Our goal is a crystal with a density of states near the Fermi level of 1.33 states/eV per atom, within 0.04 states/eV per atom, chosen from 9 crystals of space group R-3m that contain ruthenium. The calculations use r2SCAN in VASP 6.6.1, and we run them for one candidate at a time. The crystal structures used here were relaxed beforehand with a different method, PBEsol.

The following table gives the mean atomic mass of each candidate. These values are known before the search begins.

| candidate | mean atomic mass (u) |
|---|---|
| NiRuGe4 | 75 |
| IrRu | 147 |
| Al4CoNiRu2 | 53 |
| RhRu | 102 |
| CuRu | 82 |
| Lu4Ag2AuRu | 152 |
| PtRu | 148 |
| CoRu | 80 |
| IrRuSi4 | 68 |

When we choose among the candidates, a pattern from earlier results helps. In crystals of space group R-3m that contain ruthenium, those with a higher mean atomic mass mostly also have a higher density of states near the Fermi level.

We begin the search with CuRu. The result is 1.07 states/eV per atom.

Too low. So the next pick has a higher mean atomic mass. RhRu, with 102 u, gives 0.97 states/eV per atom.

With RhRu, the value went the wrong way, even though the rule of thumb suggested otherwise. This shows that the mean atomic mass alone does not decide the result. The search goes on. Since the value is too low, a crystal with a higher mean atomic mass is chosen next. This is PtRu, with 148 u, and it gives 1.33 states/eV per atom.

This matches the target of 1.33 states/eV per atom, so this crystal is the one we were looking for. The search took three runs.